We searched for the share of In replaced by Ga that brings the formation energy of Sc4AlIn3N8 (Cm) to -1.394 eV/atom within 0.008 eV/atom, calculating each setting with WC in SIESTA. The available runs are restricted to 0, 33.3, 66.7 and 100 %, and intermediate settings were not computed.

The search began at 33.3 %, where the value is -1.348 eV/atom. As the result is too high and the direction is not yet known, a second run at 66.7 % followed, giving -1.399 eV/atom. This lies within the tolerance around the target of -1.394 eV/atom, so the search ends after two runs. Between the runs, an interpolation places the exact value of -1.394 eV/atom at roughly 63.4 %.